For H4C5 (P2_1/c), the density depends on the pressure. The search seeks a density of 1.279 g/cm³, within 0.006 g/cm³. The calculations use the unnamed code with rVV10. The possible settings are 0, 0.5, 1 and 1.5 GPa. Values between them were not calculated.

The first run is made at 0.5 GPa. The result is 1.329 g/cm³.
The last result was too high. In general, pressure raises the density. This led to 0 GPa as the next setting, with a result of 1.282 g/cm³.
The value is within the tolerance of the target, so the search stopped.